# Target lattice parameter c for Ge3N4 (P6_3/m): search over share of Ge replaced by Si

For Ge3N4 (P6_3/m), the share of Ge replaced by Si giving a lattice parameter c of 3.1147 Å within 0.0090 Å is located by calculations with PBE in Quantum ESPRESSO. Runs can be performed at 0, 33.3, 50, 83.3 and 100 %, and at no other setting.

At 50 %, the first run yields 3.0168 Å.

Too low so far. The direction cannot be inferred from a single run, so the next run is at 83.3 %, with a result of 2.9569 Å.

The last change moved away from the target. The next run is therefore made at 33.3 %, in the opposite direction, and gives 3.0473 Å.

The direction was correct but the step too small. Continuing to 0 % gives 3.1132 Å.

The result agrees with the target of 3.1147 Å within the tolerance, so no further runs were made.